## Selection of crystals of space group Cmc2_1 that contain lead by lattice parameter c

This entry searches 12 crystals of space group Cmc2_1 that contain lead for a lattice parameter c of 7.639 Å, within 0.080 Å. Each candidate is calculated in turn with PBE+U in VASP.

Each candidate is listed below with its mean atomic mass, which is already known.

| candidate | mean atomic mass (u) |
|---|---|
| Nb2Mn2PbO9 | 46 |
| CaNi2Pb2O7 | 57 |
| CaV2Pb2O7 | 56 |
| Eu2Rh3Pb5 | 165 |
| Eu2Ir3Pb5 | 192 |
| Nb2Cr2PbO9 | 46 |
| Ca2Fe2PbO7 | 43 |
| Nb2FePbO7 | 51 |
| V2PbBi2O9 | 62 |
| BaEuPbP2 | 112 |
| Cr2Pb3O7 | 70 |
| Gd2Ir3Pb5 | 193 |

The choice is guided by earlier results for crystals of space group Cmc2_1 that contain lead. In these, a higher mean atomic mass mostly comes with a larger lattice parameter c.

Ca2Fe2PbO7 is calculated first. It gives 5.618 Å.

Below the target. The search turns to Eu2Rh3Pb5, whose mean atomic mass is 165 u, a higher value. Its result is 7.585 Å.

The crystal meets the target. No further candidates are needed.